Finding the biaxial strain in its plane that gives Ga2BiSbTe6 (single layer) a chosen minimum direct gap

At which biaxial strain in its plane does the minimum direct gap of Ga2BiSbTe6 (single layer) come to 0.621 eV, within 0.008 eV? I answered this with calculations using PBE in VASP. Only 0, +1.5, +3 and +6 % can be used as settings.

I started at 0 %, which gives 0.542 eV. The value from the first run, taken at an end of the range, was too low. The settings left to try all lie on the same side of it. Of these, +1.5 % is next, with a result of 0.595 eV. The change was in the right direction but too small. Going further, to +3 %, gives 0.636 eV. I could not find a setting within the tolerance. The target of 0.621 eV falls between the results for the adjacent settings +1.5 % and +3 %. The nearest result is that of +3 %, 0.636 eV. Linear interpolation between the two gives an estimate of about +2.5 % for the target.